Calculations with MACE-MPA-0+D3(BJ) in MACE are made for one candidate after another, to find which of 12 crystals that contain hafnium has a Young's modulus of 47.98 GPa within 5.00 GPa.

The formation energy of every candidate is known from previous calculations and is tabulated as follows.

```
candidate            formation energy (eV/atom)
ZrHfTi6O16 (P1)                          −3.306
Ce3HfO8 (C2/m)                           −3.667
HfGe5N4O6 (Cm)                           −1.257
Hf2PtS6 (C2/m)                           −1.204
Zr3HfS8 (C2/c)                           −1.531
Mg4HfTiSe8 (P222_1)                      −1.201
HfTiSn2S8 (C2/m)                         −1.009
Hf4As2BrClO4 (P1)                        −2.310
HfTiO4 (Pmc2_1)                          −3.345
HfSi2SnO8 (I-4m2)                        −2.878
Hf2Sn2Se7S (Cm)                          −0.920
Sc4ZrHfO10 (Amm2)                        −3.726
```

For crystals that contain hafnium, previous results indicate that the Young's modulus is mostly lower where the formation energy is higher. Candidates are chosen accordingly.

First, ZrHfTi6O16 is calculated, giving 126.09 GPa.

As the value is above the target, Hf4As2BrClO4 is tried next, having a higher formation energy (−2.310 eV/atom). It yields 116.95 GPa.

The result exceeds the target, so the search turns to a higher formation energy. With Mg4HfTiSe8, whose formation energy is −1.201 eV/atom, the value is 44.49 GPa.

This matches the target of 47.98 GPa within the tolerance, so the search is complete.